We searched among 15 crystals of two elements for one with a minimum direct gap of 8.690 eV, within 0.200 eV, calculating the minimum direct gap of one candidate at a time with HISS in the unnamed code.

The table below lists the mean nearest-neighbour distance of each candidate, taken from earlier calculations.

```
candidate          mean nearest-neighbour distance (Å)
BN (wurtzite)                                     1.55
ZnS (wurtzite)                                    2.33
SiO2 (I-42d)                                      1.60
MgO2 (Pa-3)                                       1.65
BiO2 (C2/c)                                       2.07
Ta2O5 (Cmmm)                                      1.92
BeSe (NiAs type)                                  2.44
ZnS (zinc blende)                                 2.33
BaO (P6_3/mmc)                                    2.61
Ga4C3 (R-3m)                                      1.99
BaS3 (P-42_1m)                                    2.34
CdO (rock salt)                                   2.34
Nb2O5 (C2/m)                                      1.84
TiO2 (P4_2/mnm)                                   1.93
Al2Ru (Fddd)                                      2.55
```

The choice was guided by earlier results for crystals of two elements: among them, a larger mean nearest-neighbour distance mostly came with a smaller minimum direct gap.

We began with BeSe and obtained 3.733 eV. The value lay below the target, so the search moved to a smaller mean nearest-neighbour distance. For Nb2O5, with 1.84 Å, the calculation gave 5.325 eV. The last value fell short of the target, so BN, with its smaller mean nearest-neighbour distance of 1.55 Å, was calculated next, giving 11.054 eV. According to a straight line through the two latest points, the target corresponded to a mean nearest-neighbour distance near 1.67 Å. We chose MgO2, whose mean nearest-neighbour distance of 1.65 Å came closest, and obtained 8.136 eV. A straight line through the last two results put the target at a mean nearest-neighbour distance of about 1.63 Å. Of the remaining candidates, SiO2 came nearest, at 1.60 Å, and gave 8.551 eV. The result was within the tolerance of the target, which identified this crystal as the one sought.